Adjusting the biaxial strain in the (0001) plane to obtain the required mean nearest-neighbour distance in WTeSe (P6_3mc)

This section determines, by PET-OMat-S+D3(BJ) calculations in UPET 0.3.1, the biaxial strain in the (0001) plane that brings the mean nearest-neighbour distance of WTeSe (P6_3mc) to 2.605 Å with a tolerance of 0.001 Å. Runs may be carried out at -1.5, -0.75, 0, +0.75 and +1.5 %, and at no other settings.

A first calculation at −1.5 % returns 2.597 Å. The value so far is too low. Since stretching a crystal usually moves its atoms apart, the next setting lies on the side this indicates, and 0 % gives 2.605 Å. This is within tolerance of the target, so the search ends here.